# Search among crystals of space group C2/m that contain carbon by Young's modulus

A Young's modulus of 375 GPa, within 10 GPa, is the target for a search among 12 crystals of space group C2/m that contain carbon. Each candidate is calculated in turn with PET-OMAD-S in UPET.

The volume per atom of each candidate is known from earlier calculations and is listed below.

| candidate | volume per atom (Å³) |
|---|---|
| Ta3Nb2C5 | 10.981 |
| Nb8CN7 | 10.496 |
| Hf6CN5 | 11.508 |
| HfNb2C3 | 11.377 |
| CaMg2C3N6 | 11.860 |
| Zr6CN5 | 11.943 |
| Ti6CN5 | 9.374 |
| ZrTiC2 | 11.356 |
| Y2C3N6 | 12.496 |
| Ti4Ta3VC8 | 10.153 |
| NbVC2 | 9.923 |
| MgGeC2N4 | 12.044 |

Among crystals of space group C2/m that contain carbon, a larger volume per atom has mostly gone with a lower Young's modulus in earlier results. The choice of candidate is guided by this. For CaMg2C3N6, the first candidate, a Young's modulus of 77 GPa is obtained. As the last value lies below the target, NbVC2, with a smaller volume per atom of 9.923 Å³, follows. It yields 397 GPa. A straight line through the last two results puts the target at a volume per atom of about 10.056 Å³. Of the remaining candidates, Ti4Ta3VC8 comes nearest (10.153 Å³) and gives 409 GPa. The result for Ti4Ta3VC8 moved away from the target, against the rule of thumb, so the volume per atom is not all that counts. The search is continued. With the result too high, Nb8CN7 is calculated next, as its volume per atom of 10.496 Å³ is larger. The value obtained is 427 GPa. The value obtained for Nb8CN7 moved in the wrong direction, so the volume per atom alone does not decide the outcome. Further candidates are calculated. As the last value lies above the target, Ta3Nb2C5, with a larger volume per atom of 10.981 Å³, follows. It yields 378 GPa. The crystal sought is thereby found, and no further candidates are examined.